At which biaxial strain in the (0001) plane does the volume per atom of BaGeF6 (R-3m) come to 14.18 Å³, within 0.03 Å³? I answered this with WC calculations in SIESTA. Runs can be done at 0, +0.8, +1.6 and +2.4 % and at no other setting.

At 0 %, the first run gave 13.84 Å³. The value so far is too low. Since stretching a crystal usually gives it more volume, I moved to +0.8 %, which gave 14.01 Å³. Following a straight line through the last two runs leads to about +1.60 %. The nearest available setting, +1.6 %, gave 14.19 Å³. Since this lies within the tolerance, no further runs were needed. The search took three runs in total.